To find the biaxial strain in the (010) plane at which Ti2Al3Cu (Cm) attains an in-plane stress of 1.950 GPa, within 0.200 GPa, we performed a series of r2SCAN calculations with VASP 6.6.1. Since runs are possible only at -1.5, -0.75, +0.75 and +1.5 %, the answer is restricted to these values.

The first calculation, at -0.75 %, gives -1.421 GPa. It is known that more stretching needs more tensile stress. As the current result was too low, this pointed to +1.5 % as the next setting, and the run there gave 2.401 GPa.

The target therefore lies between the results at -0.75 % and +1.5 %, so the next calculation was made at +0.75 %, between the two. It gives 1.268 GPa. The search ended without a suitable setting. The results for the neighbouring settings +0.75 % and +1.5 % bracket the target of 1.950 GPa, but neither lies within the tolerance. The closer of the two is +1.5 %, at 2.401 GPa, and linear interpolation between them places the target at about +1.20 %.